Finding the pressure that gives CaO (rock salt) a chosen lattice parameter a

At which pressure does the lattice parameter a of CaO (rock salt) reach 4.664 Å within 0.007 Å? Determined by calculations with HSE06 in the unnamed code. The available settings are limited to 0, 4, 8 and 12 GPa.

At 0 GPa the value is 4.798 Å. Current value: too high. Because pressure usually shortens the lattice parameters, the search moves to 8 GPa and obtains 4.701 Å. By a straight line through the last two runs, the target lies at about 11.1 GPa. Run at 12 GPa, the nearest available: 4.661 Å. The search is complete after three runs, as this result lies within tolerance.

The runs described above, in order:

```
pressure (GPa)	a (Å)
0	4.798
8	4.701
12	4.661
```